### Finding the biaxial strain in the (001) plane that gives Fe2Ni5 (C2/m) a target density

For Fe2Ni5 (C2/m), we search for the biaxial strain in the (001) plane that gives a density of 8.921 g/cm³ within 0.020 g/cm³, using PBEsol in VASP 6.6.1. The data set contains runs at 0, +1.5, +3 and +4.5 % only.

Starting at 0 %, the calculation gives 9.065 g/cm³.

So far the result is too high. Because stretching a crystal usually lowers its density, the next run uses +1.5 % and obtains 8.934 g/cm³. This value falls within the tolerance of the target, so the search ends here after two runs.